The task is to pick from 13 crystals that contain arsenic one whose band gap is 1.91 eV, to within 0.08 eV. I run r2SCAN calculations in VASP for one candidate after another.

The table lists the mean atomic mass, which I already have for all candidates.

| candidate | structure | mean atomic mass (u) |
|---|---|---|
| Mg5CdAs4 | P-42m | 53.36 |
| Al4GaAs3N2 | I-4m2 | 43.04 |
| YSc2As3 | P4/mmm | 67.26 |
| TaWMo2As4 | Pmm2 | 107.05 |
| Hf3Si3As8 | Imm2 | 87.08 |
| CaSbAsO6 | P312 | 36.97 |
| AlGa2AsP2 | I-4m2 | 50.55 |
| In2AsP | F-43m | 83.88 |
| IrAs | NiAs type | 133.57 |
| Al10GaInAs12 | Amm2 | 56.39 |
| Ga4InAs5 | I-4m2 | 76.83 |
| WAs | I4_1md | 129.38 |
| CsHgAs3O6 | R3 | 59.48 |

I choose using a trend from earlier results for crystals that contain arsenic: where the mean atomic mass is higher, the band gap is mostly smaller.

1. I begin with CaSbAsO6 and get a band gap of 3.84 eV.
2. The result is above the target. Next I try Hf3Si3As8, whose mean atomic mass is higher (87.08 u), and obtain 0.00 eV.
3. I draw a straight line through the last two results. It meets the target at a mean atomic mass near 62.16 u, so I take CsHgAs3O6, with 59.48 u, and get 1.90 eV.

This is the crystal I was looking for, found after three runs.